Target: work function of 4.328 eV, tolerance 0.030 eV. Candidates: 11 films that contain silicon. Method: PBEsol. Program: the unnamed code. Calculations are made one candidate at a time.

Earlier calculations give the following values of mean nearest-neighbour distance for the candidates.

```
candidate           crystal structure                     film  mean nearest-neighbour distance (Å)
Ba2SrSi6(010)                    C2/m                    6.0 Å                               2.7232
NbMoSi4(0001)                       –   9 Å, Mo at the surface                               2.5084
LaAlSi2(11-20)                  P-3m1                    6.2 Å                               2.5946
FeMoSi2(001)                     P2_1                    9.4 Å                               2.3512
Si2Ge4Sn3C(100)                  Imm2                    6.0 Å                               2.2777
ZrTiSi4(010)                     Amm2                    3.6 Å                               2.4356
HfTa2Si6(001)                    C222                    6.6 Å                               2.5771
Th5Mn4Pd6Si10(100)                  –  10 Å, Mn at the surface                               2.5380
MnCoRhSi(110)                       –   8 Å, Rh at the surface                               2.3938
VSi2(11-20)                    P6_222                    5.3 Å                               2.4460
MoSiSn(0001)                   P3_212                    7.0 Å                               2.5556
```

In earlier results for films that contain silicon, crystals with a larger mean nearest-neighbour distance mostly had a smaller work function, and this is used to direct the search.

Candidate 1: LaAlSi2(11-20). Calculated work function: 3.880 eV. To raise the result, ZrTiSi4(010) is chosen, whose mean nearest-neighbour distance is smaller (2.4356 Å). Its value is 4.397 eV. A straight line through the last two results puts the target at a mean nearest-neighbour distance of about 2.4568 Å. Of the remaining candidates, VSi2(11-20) (2.4460 Å) comes nearest. It gives 4.380 eV. Since the value exceeds the target, the search moves to a larger mean nearest-neighbour distance. NbMoSi4(0001), at 2.5084 Å, gives 4.476 eV. Contrary to the guiding assumption, NbMoSi4(0001) gives a value further from the target. Mean nearest-neighbour distance alone does not account for the result. Further candidates are calculated. To lower the result, MoSiSn(0001) is chosen, whose mean nearest-neighbour distance is larger (2.5556 Å). Its value is 4.343 eV. The result agrees with the target of 4.328 eV within the tolerance. This crystal is therefore the one sought, found after five runs.